Using PBE in CP2K, we searched for the share of P replaced by As that brings the lattice parameter b of SiP2O7 (P2_1/c) to 7.33 Å, with a tolerance of 0.01 Å. The set of settings we were able to run comprises 0, 25, 50, 75 and 100 % and nothing else.

At 0 %, the first calculation returned 7.24 Å.

Since the first result was too low and had come from a setting at the edge of the range, every remaining candidate lay on a single side of it. The search moved to 25 %, and this run gave 7.33 Å.

The result matches the target of 7.33 Å within the tolerance, and with two runs made the search was finished.